For H12C20S (P-1), the question is which pressure brings the minimum direct gap to 0.54 eV, within 0.01 eV. Runs with rVV10 in the unnamed plane-wave code settle it. For this question the available settings are 0, 1, 2 and 3 GPa, and the answer must be drawn from among them.

The first run, at 0 GPa, gives 0.80 eV. The first run used a setting at one end of the available range, and its value came out too high. Only the settings on one side of it therefore remain, and the next is 1 GPa, which gives 0.69 eV. A straight line through the last two runs reaches the target at about 2.4 GPa. The nearest setting available is 2 GPa, which gives 0.61 eV. The last two runs, joined by a straight line, point to roughly 2.9 GPa. At 3 GPa, the nearest available setting, the result is 0.54 eV. That is within the tolerance, and the search stops here.

The table below lists every run described above, in the order in which it was made.

| pressure (GPa) | minimum direct gap (eV) |
|---|---|
| 0 | 0.80 |
| 1 | 0.69 |
| 2 | 0.61 |
| 3 | 0.54 |